The task is to find the pressure that gives BaMgC2O6 (R-3c) a minimum direct gap of 4.496 eV. The result may differ from the target by 0.020 eV. Each run uses PBE in VASP 6.6.1. We can run calculations at the following settings only: 0, 4, 8, 12 and 16 GPa.

The first run is at 4 GPa. It gives 4.389 eV. The result is below the target. A single run gives no direction. So a second run follows at 0 GPa, and it gives 4.499 eV. That meets the target of 4.496 eV. No further runs are needed.